Target: a volume per atom of 13.937 Å³ for ScNbPb2O6 (Pmm2), within 0.008 Å³. Setting varied: strain along [010] under uniaxial stress. Method: TPSS in VASP 6.6.1. Only the settings -1.6, -0.8, 0, +0.8 and +1.6 % can be used here, so any value in between has to be judged from these runs.

A first calculation at 0 % returns 13.917 Å³. The current value is too low, and stretching a crystal usually gives it more volume. This points to +0.8 % as the next setting. The run gives 13.958 Å³. No setting meets the tolerance. The target of 13.937 Å³ lies between the results for 0 % and +0.8 %, which are neighbours among the available settings, but neither is close enough. The closest is 0 %, at 13.917 Å³. A straight line between the two results reaches the target at about +0.39 %.